Calculations with PBEsol in VASP were used to establish the biaxial strain in the (0001) plane at which CdPbTeSe (R3m) attained a density of 7.81 g/cm³, with a tolerance of 0.01 g/cm³. The grid of settings comprised 0, +1, +2 and +3 % only.

The initial setting was 0 %, giving 7.91 g/cm³.

The run so far had given a value that was too high. The next setting, +1 %, was taken on the side indicated because stretching a crystal usually lowers its density. It yielded 7.85 g/cm³.

A straight line through the last two runs reached the target at about +1.7 %. The nearest available setting was +2 %, which gave 7.78 g/cm³.

Between +1 % and +2 %, two adjacent settings, the results enclosed the target of 7.81 g/cm³, but neither came within the tolerance. The closer of the two was +2 %, which gave 7.78 g/cm³. By linear interpolation, the target would be reached at about +1.6 %.